### Finding the biaxial strain in the (110) plane at which ZnSiAs2 (I-42d) has the required minimum direct gap

evGW0@r2SCAN calculations in VASP 6.6.1 are used to find at which biaxial strain in the (110) plane the minimum direct gap of ZnSiAs2 (I-42d) equals 1.2 eV, within 0.1 eV. All calculations start from structures relaxed with HSE06. Calculations can be carried out only at the following settings: -3.6, -2.4, -1.2 and 0 %.

Starting at 0 %, the result is 1.8 eV. With the first run at the end of the available range and its result too high, all remaining candidates lie on one side. -1.2 % is tried next and gives 1.6 eV.

A straight line through the last two runs reaches the target at about -3.6 %. The nearest available setting is -3.6 %, which gives 1.2 eV. This is within the tolerance of the target, and the search ends.